## A search over biaxial strain in the (001) plane for a target volume per atom in AgAuF4 (I4/mcm)

The question is at which biaxial strain in the (001) plane the volume per atom of AgAuF4 (I4/mcm) reaches 14.78 Å³, within 0.03 Å³. We answer it with PET-OMat-S+D3(BJ) calculations in UPET 0.3.1. Keep in mind that calculations are possible at -2, -1, 0, +1 and +2 % and at no other settings.

We begin with 0 %, which yields 15.09 Å³.
Known from physics: stretching a crystal usually gives it more volume. With the current value too high, the search moves to -2 % and obtains 14.80 Å³.
With this, the target of 14.78 Å³ is met within the tolerance, and the search stops.